**Finding a crystal with a specified ionisation energy among films with (110) faces**

Which of 13 films with (110) faces has an ionisation energy of 8.54 eV, within 0.20 eV? This was determined by calculating the ionisation energy of one candidate at a time in VASP with HSE06. The structures used were not relaxed with the present method but had been relaxed earlier with PBEsol.

The following table lists the previously calculated band gap of each candidate.

\begin{tabular}{lrrr}
\hline
candidate & crystal structure & film & band gap (eV) \\
\hline
HfTiO4(110) & I4\_1md & 9.4 Å & 4.6 \\
CaTe(110) & rock salt & 20.0 Å & 2.1 \\
GaSb(110) & zinc blende & 13.0 Å & 1.1 \\
TiSnS4(110) & Imma & 12.5 Å & 1.3 \\
YbH2(110) & Pnma & 8.9 Å & 3.9 \\
PbCl2(110) & fluorite & 9.8 Å & 4.5 \\
HgSe(110) & zinc blende & 13.1 Å & 0.9 \\
Ga2Cu2Te3Se(110) & – & 8 Å, Se at the surface & 1.7 \\
PbSnS2(110) & P4/mmm & 8.8 Å & 0.6 \\
Cs2WBr2Cl4(110) & – & 7 Å, Br at the surface & 0.5 \\
YVO4(110) & I4\_1/amd & 5.0 Å & 4.7 \\
Na2Mg2SbAs(110) & Pmma & 4.5 Å & 1.6 \\
TiSiO4(110) & Imm2 & 9.7 Å & 2.0 \\
\hline
\end{tabular}

Previous results on films with (110) faces were used as a guide. For these, a larger band gap has mostly been accompanied by a higher ionisation energy.

TiSnS4(110) was calculated first and gives 6.58 eV.

To bring the result up, YbH2(110) was tried, having a larger band gap of 3.9 eV. It gives 5.46 eV.

With YbH2(110), the value moved away from the target, which the rule of thumb did not predict. Band gap therefore does not account for everything, and more candidates are tried. As the result is below the target, YVO4(110) was chosen next for its larger band gap (4.7 eV). This gives 8.63 eV.

With the target of 8.54 eV matched within tolerance, the search ends at this crystal after three runs.